Search over biaxial strain in the (001) plane for a target band gap in In8As5P3 (Pm)

The aim is to determine the biaxial strain in the (001) plane for which In8As5P3 (Pm) attains a band gap of 0.761 eV, within a tolerance of 0.008 eV. The calculations are carried out in VASP 6.6.1 with HSE06. Relaxation of the crystal structures had been carried out beforehand with r2SCAN. Calculations are available only at the following settings: -2, -1, 0, +1 and +2 %.

At 0 %, the initial calculation yields 0.719 eV. The value is too low, and one run alone does not indicate how the setting should change. A second calculation at -1 % yields 0.759 eV. This value meets the target of 0.761 eV within the tolerance, which concludes the search.